Li2S (antifluorite): adjusting pressure to reach a wanted density

At what pressure does the density of Li2S (antifluorite) come to 1.77 g/cm³, within 0.01 g/cm³? Calculations with PET-OMAD-S in UPET will settle this. It is worth stating the constraint explicitly: the only settings available for runs are 0, 1.5, 3 and 6 GPa.

A first run at 0 GPa yields 1.69 g/cm³. The value so far is too low. Since pressure raises the density, the next setting should lie on the side this indicates, and so we take 3 GPa, which gives 1.80 g/cm³. A linear estimate from the last two runs puts the target at roughly 2.2 GPa. The nearest setting is 1.5 GPa, which gives 1.75 g/cm³. Here the search ends without a match. The settings 1.5 GPa and 3 GPa are neighbours, and the target of 1.77 g/cm³ falls between their results, but neither result lies within the tolerance. The closer of the two is 1.5 GPa, at 1.75 g/cm³. A straight line between the two results would reach the target at about 2.1 GPa.